Finding the pressure that gives H4CSN2 (Pnma) a target minimum direct gap

The target here is a minimum direct gap of 4.395 eV for H4CSN2 (Pnma), accepted within 0.020 eV. Runs at different values of the pressure are calculated with HSE06+D3 in VASP until one meets it. Calculations are possible at 0, 1.5, 3 and 4.5 GPa. Settings in between these values are not covered.

At 0 GPa, the first calculation gives 4.669 eV.
Because the first run was made at an extreme setting and came out too high, every remaining choice lies on one side of it. The workflow therefore moves to 1.5 GPa, and this run returns 4.482 eV.
The direction was right, and the next run goes further along it, to 4.5 GPa. The result there is 4.309 eV.
A linear estimate from the last two results places the target near 3.0 GPa. The next run is therefore at 3 GPa, the closest setting available, and it gives 4.383 eV.
This result is within the tolerance, so the search ends here.